At which pressure does the lattice parameter c of CoSbO3 (P4mm) come to 4.0568 Å? The answer is found by calculations with PBEsol in Quantum ESPRESSO 7.5. A deviation of up to 0.0100 Å is accepted. Calculations are restricted to the settings 0, 3, 6 and 9 GPa.

The first run is at 0 GPa. It gives 4.0997 Å. The value so far is too high. Since pressure usually shortens the lattice parameters, the next setting is taken from the side this points to. That setting is 3 GPa. It gives 4.0326 Å. The target of 4.0568 Å lies between the results for 0 GPa and 3 GPa. These two settings are neighbours in the available range. Neither result is within the tolerance. The closest is 3 GPa, with 4.0326 Å. A straight line between the two results reaches the target at about 1.9 GPa.